The task is to find, among 13 point defects in crystals that contain silicon, a crystal whose maximum gap near the Fermi level is 2.88 eV within 0.10 eV. Each candidate is computed in turn with r2SCAN in the unnamed code.

Before starting, we collect the distance to the site's neighbours of each candidate from earlier calculations in a table.

```
candidate  crystal structure                      defect  mean distance to neighbours (Å)
SnSiO4                  Cmmm  In-doped, cell of 48 atoms                           2.0979
SiO2                P4_12_12                     12.5% C                           1.8107
Si2GeSn                  R3m   P-doped, cell of 28 atoms                           2.5225
AlSiP3                  Pnma  As-doped, cell of 40 atoms                           2.3506
Cu2SiS3                   Cc  In-doped, cell of 36 atoms                           2.4568
Si5Ge7Sn2               Imm2  Al-doped, cell of 28 atoms                           2.4903
Sr3SiO                  Pnma  Sn-doped, cell of 40 atoms                           3.4719
CdSiN2                Pna2_1   O-doped, cell of 32 atoms                           1.7389
MgSiO3                  Cmcm                    8.33% Bi                           2.1397
Si9Ge5                   R3m  Sb-doped, cell of 42 atoms                           2.5926
Si7Ge3                  Imm2                    16.7% As                           2.4499
Si                      Cmcm  Co-doped, cell of 60 atoms                           2.2776
ZnAl6SiN8                 Pm   O-doped, cell of 32 atoms                           1.9944
```

Since earlier results for point defects in crystals that contain silicon show that a larger distance to the site's neighbours mostly comes with a smaller maximum gap near the Fermi level, the distance to the site's neighbours serves as a guide.

We begin with O-doped ZnAl6SiN8 and obtain 3.79 eV. To bring the result down, the search picks a crystal with a larger distance to the site's neighbours: As-doped AlSiP3 (2.3506 Å). It gives 0.47 eV. By a straight line through the two latest results, the target lies near a distance to the site's neighbours of 2.0920 Å. Trying In-doped SnSiO4 (2.0979 Å) gives 3.03 eV. A straight line through the last two results puts the target at a distance to the site's neighbours of about 2.1127 Å. Of the remaining candidates, MgSiO3 with 8.33% Bi (2.1397 Å) comes nearest and gives 2.86 eV. This is the crystal we were looking for, so the search ends.